The question is at which biaxial strain in the (010) plane the mean nearest-neighbour distance of Sc2NbVAl4Sb4 (C222) reaches 2.842 Å, within 0.001 Å. I answered it with MACE-MPA-0 calculations in MACE. Only -1.6, -0.8, 0, +0.8 and +1.6 % are available as settings for the runs.

A first calculation at +1.6 % returns 2.823 Å. The opening run was at the limit of the settings and gave too low a value. All other settings are therefore on the same side, and +0.8 % came next. It returned 2.827 Å. The straight line through the two most recent points crosses the target at about -2.20 %. Running at -1.6 %, the nearest option, gives 2.842 Å. The value is acceptably close to 2.842 Å, so no further runs are needed.

Below is each run in turn, in the same order as in the text above.

```
strain (%)  mean nearest-neighbour distance (Å)
1.6                                       2.823
0.8                                       2.827
-1.6                                      2.842
```